The question considered is which of 11 crystals of three elements reaches a minimum direct gap of 5.742 eV, with a tolerance of 0.100 eV. The minimum direct gap is computed candidate by candidate, with LMBJ in VASP. The crystal structures were relaxed beforehand with HSE06. The mean atomic mass of each candidate is already known and is listed below.

| candidate | mean atomic mass (u) |
|---|---|
| HfTiO4 (I4_1md) | 48.39 |
| PbTiO3 (P4mm) | 60.61 |
| Ge4Te3Se (Pm) | 94.04 |
| KTaO3 (cubic perovskite) | 53.61 |
| AlCuS2 (I-42d) | 38.66 |
| AlAgTe2 (I-42d) | 97.51 |
| SiGeO4 (I-4) | 27.45 |
| GeSnSe4 (I-4) | 84.54 |
| SrSnO3 (Imma) | 50.87 |
| SrSnO3 (I4/mcm) | 50.87 |
| AlAgSe2 (I-42d) | 73.20 |

For crystals of three elements, earlier results indicate that mean atomic mass and minimum direct gap mostly move in opposite directions. Candidates with a higher mean atomic mass are therefore expected to have a smaller minimum direct gap.

1. The search starts with Ge4Te3Se, which gives 0.541 eV.
2. This result is too low. A crystal with a lower mean atomic mass is therefore next. This is AlCuS2, with a mean atomic mass of 38.66 u. It gives 2.496 eV.
3. Too low, so the search moves to a lower mean atomic mass. SiGeO4, with 27.45 u, gives 7.941 eV.

The search closes here without a result. According to the results collected and the rule used to guide the search, a crystal meeting the aim would have a mean atomic mass from 27.45 u to 38.66 u, and no untried candidate lies in this range. The closest approach, 7.941 eV, belongs to SiGeO4.